The question here is the pressure at which the density of TiNb3O8 (Immm) comes to 5.590 g/cm³, within 0.030 g/cm³. It is answered by calculations with revPBE in SIESTA 5.4.2. Calculations can be done at 0, 4, 8 and 16 GPa and at no other setting.

The first value, obtained at 0 GPa, is 5.315 g/cm³. It is known that pressure raises the density. With the current value too low, the search continues at 8 GPa, which yields 5.502 g/cm³.

The direction was right, but the step was too short. A run further on, at 16 GPa, gives 5.670 g/cm³. The search ends without a setting within the tolerance. Between 8 GPa and 16 GPa, which are adjacent, the result crosses 5.590 g/cm³, and 16 GPa comes closest with 5.670 g/cm³. Interpolating linearly between them gives roughly 12.2 GPa.